**Search among crystals that contain titanium for a given mean nearest-neighbour distance**

For 12 crystals that contain titanium, the aim is to find one with a mean nearest-neighbour distance of 2.626 Å (tolerance 0.020 Å). The mean nearest-neighbour distance was obtained one candidate at a time, using LDA in SIESTA.

Values of mean atomic mass are known in advance for all candidates and are shown below.

\begin{tabular}{lr}
\hline
candidate & mean atomic mass (u) \\
\hline
Ti3MoSi4 (Pmmm) & 43.99 \\
ZrTiN2 (P-6m2) & 41.78 \\
Ti2AlSb (Pmmm) & 61.12 \\
TiAlCu2 (P4mm) & 50.49 \\
TiSe (WC type) & 63.42 \\
TiAlCoCu (Pmm2) & 49.33 \\
Ti3VSi4 (Pmmm) & 38.36 \\
TiNiSi4 (R-3m) & 36.48 \\
Ti2CN (P-3m1) & 30.44 \\
TiO2 (Pbcn) & 26.62 \\
Hf2Ti2VN5 (R3m) & 57.37 \\
ZrTiTe2Se2 (Pm) & 92.04 \\
\hline
\end{tabular}

Earlier results for crystals that contain titanium indicate that those with a higher mean atomic mass mostly have a larger mean nearest-neighbour distance, and the choice was guided by this.

1. The search begins with TiNiSi4. Its mean nearest-neighbour distance comes out as 2.338 Å.
2. This is too low, so a crystal with a higher mean atomic mass is taken next: Hf2Ti2VN5, with a mean atomic mass of 57.37 u. It gives 2.128 Å.
3. The rule of thumb fails for Hf2Ti2VN5, whose result is further from the target. This shows that mean atomic mass is not the whole story, and the search continues. As the result is below the target, ZrTiTe2Se2 was chosen next for its higher mean atomic mass (92.04 u). This gives 2.638 Å.

This crystal is thus the one that was sought, found after three runs.